### Tuning the lattice parameter c of HfSn3O8 (P-42m) by pressure

This search finds the pressure for which HfSn3O8 (P-42m) reaches a lattice parameter c of 5.260 Å, with a tolerance of 0.005 Å. Runs use r2SCAN in VASP 6.6.1. Runs are possible only at 0, 2, 4 and 6 GPa.

The first run, at 0 GPa, gives 5.350 Å.

Pressure usually shortens the lattice parameters. As the value is too high, 4 GPa is the next setting to try. It gives 5.285 Å.

A straight line through the last two runs reaches the target near 5.5 GPa. The nearest available setting, 6 GPa, gives 5.257 Å.

The target is met within the tolerance, which ends the search.

Below, the runs appear in the order in which they were made, with their results.

```
pressure (GPa)  c (Å)
0               5.350
4               5.285
6               5.257
```